Which of 11 crystals of space group R-3m that contain chlorine has a density of 3.2 g/cm³, within 0.1 g/cm³? The density is calculated for one candidate at a time, with r2SCAN in VASP. The mean atomic mass is already known for every candidate:

```
candidate,mean atomic mass (u)
Cs2SnBr3Cl3,81
Cs2LiLuCl6,66
CuBiCl4,69
K3NaFeCl6,37
CsMgCl3,53
K4VBiCl12,47
Cs2LiScCl6,53
NaAgCl2,50
Pb2NCl,116
Cs2Cd2Br3Cl3,84
K3NaCrCl6,37
```

Among crystals of space group R-3m that contain chlorine, a higher mean atomic mass mostly goes with a higher density. This is known from earlier results. The search uses it to pick candidates. The first candidate is Cs2SnBr3Cl3. Its density comes out as 3.9 g/cm³. The result is above the target. Cs2LiLuCl6 has a lower mean atomic mass (66 u) and is tried next. It gives 3.8 g/cm³. Too high. So the next pick has a lower mean atomic mass. CsMgCl3, with 53 u, gives 3.2 g/cm³. This is the crystal the search was for. The search ends.